Searching among crystals that contain indium for a given maximum zone-centre phonon frequency without LO shift

Among 12 crystals that contain indium, the aim was to find one with a maximum zone-centre phonon frequency without LO shift of 691.6 cm⁻¹, within 20.0 cm⁻¹. Each candidate was calculated separately with SevenNet-0+D3(BJ) in SevenNet 0.13.0.

The following table gives the bulk modulus of the candidates, which had been calculated earlier.

```
candidate    structure  bulk modulus (GPa)
In5Sb4As          Imm2                  43
AlInCu2O4         Imm2                 148
Y2InN3            Immm                 152
Ga5InTe6            Cm                  25
Ga7InS8           P3m1                  33
AlGa2InO6        P-3m1                 186
AlInCu2O4         C2/m                 146
GaIn4P5            R3m                  65
Ga6In2Se5S3       P3m1                  31
GaInSe2          P-6m2                  32
In2SeS           P-3m1                  36
AlInSi2O7         C2/m                 155
```

Among crystals that contain indium, a higher bulk modulus had mostly come with a higher maximum zone-centre phonon frequency without LO shift in earlier results, so this trend was followed when picking candidates. The first calculation was for GaIn4P5, and the result was 352.2 cm⁻¹. Since the result was below the target, I moved to a higher bulk modulus and took AlInCu2O4 (C2/m) (146 GPa). This gave 686.0 cm⁻¹. The result was within the tolerance, so this crystal was the one looked for.